### Searching crystals that contain arsenic for a wanted band gap

The task is to find, among 12 crystals that contain arsenic, a crystal whose band gap is 2.010 eV to within 0.040 eV. The band gap is computed with HSE06@PBE in GPAW, one crystal after another. The crystal structures had been relaxed with PBEsol before these calculations.

As a guide we use the mean atomic mass, known for all candidates and listed below.

\begin{tabular}{lrr}
\hline
candidate & structure & mean atomic mass (u) \\
\hline
Al2GaIn3As4P2 & Pm & 69.1 \\
Ba5As3H & P6\_3/mcm & 101.4 \\
Cs4Si2As3P & Cm & 84.4 \\
Al3AsP2 & P3m1 & 36.3 \\
Na3AsS4 & P-43m & 34.0 \\
Al4GaAs5 & I-4 & 55.2 \\
Al2Ga2AsP3 & Fmm2 & 45.2 \\
Al3InAsP3 & R3m & 45.5 \\
Ga2AsCl & Pmn2\_1 & 62.5 \\
Ga7As3P4 & R3 & 59.8 \\
AlGa3SbAs3 & Pmm2 & 72.8 \\
Ga2InAsP2 & Imm2 & 65.2 \\
\hline
\end{tabular}

For crystals that contain arsenic, earlier results suggest a simple rule: a higher mean atomic mass usually means a smaller band gap. We let this rule steer the search.

We start with Cs4Si2As3P and obtain 1.837 eV. With the value too low, the next choice is AlGa3SbAs3, which has a lower mean atomic mass of 72.8 u and gives 1.046 eV. The value for AlGa3SbAs3 departs from the target, contrary to the guide. The mean atomic mass is evidently not the only thing that matters, so we keep searching. With the value too low, the next choice is Al2Ga2AsP3, which has a lower mean atomic mass of 45.2 u and gives 2.093 eV. From the last two results, a linear estimate gives a mean atomic mass of about 47.4 u. Among the crystals not yet calculated, Al3InAsP3 is closest with 45.5 u. Its result is 1.989 eV. This crystal matches the target of 2.010 eV, and the search ends after four runs.